We want to find, among 10 crystals that contain platinum, a crystal with a volume per atom of 14.54 Å³, allowing 0.09 Å³ either way. The volume per atom is calculated for one candidate after another with revPBE in SIESTA 5.4.2.

We already have the mean atomic mass for all the candidates, as listed here.

\begin{tabular}{lrr}
\hline
candidate & structure & mean atomic mass (u) \\
\hline
Al2CuPt2Ir & P-4m2 & 117 \\
Ni2Pt2Si3Ge & Pm & 83 \\
NiPt3Si2Ge2 & Pm & 106 \\
NiPdPt2Si4 & Pm & 83 \\
PdPt & CsCl type & 151 \\
AgPt & R-3m & 151 \\
NiPt & R-3m & 127 \\
Pt2Si & I4/mmm & 139 \\
AlNiAgPt & F-43m & 97 \\
PdPtSi2 & Pmn2\_1 & 89 \\
\hline
\end{tabular}

A useful pattern from earlier results: among crystals that contain platinum, a higher mean atomic mass mostly comes with a larger volume per atom. We will use this as a guide.

1. To begin, we take PdPtSi2, which gives 15.47 Å³.
2. The result is above the target. Following the rule of thumb, we move to a lower mean atomic mass and choose Ni2Pt2Si3Ge (83 u), which gives 14.50 Å³.

The search ends with Ni2Pt2Si3Ge, at 14.50 Å³. That meets the target, and it needed two runs.